### Adjustment of pressure toward a set isotopically pure lattice thermal conductivity at 300 K for AlBPN (P3m1)

This search sought the pressure giving AlBPN (P3m1) an isotopically pure lattice thermal conductivity at 300 K of 207.91 W/(m K), within 2.00 W/(m K). All runs used PET-OMat-S+D3(BJ) with UPET. Runs were possible only at 0, 2, 4 and 8 GPa.

The first run, at 8 GPa, gave 221.82 W/(m K). An initial value above the target, obtained at the limit of the range, left settings on only one side to try. Next was 2 GPa: 200.76 W/(m K). The last two results, joined by a straight line, pointed to about 4.0 GPa. The nearest setting was 4 GPa, which gave 209.24 W/(m K). This was close enough to 207.91 W/(m K) to end the search. In total it took three runs.